Mean nearest-neighbour distance of Fe2CoNi5 (Pmmm) as a function of biaxial strain in the (100) plane

This memo describes a search for the biaxial strain in the (100) plane at which Fe2CoNi5 (Pmmm) has a mean nearest-neighbour distance of 2.408 Å, with a tolerance of 0.002 Å. The calculations use PBEsol in the unnamed code. Only the following settings can be evaluated: -2.4, -1.6, -0.8 and 0 %.

A first calculation at 0 % yields 2.449 Å.

With the result too high, the next setting is chosen on the side indicated by physics: stretching a crystal usually moves its atoms apart. The run at -1.6 % returns 2.428 Å.

The previous step moved toward the target without reaching it. A run further on, at -2.4 %, yields 2.408 Å.

This is within the tolerance of the target, and the search ends.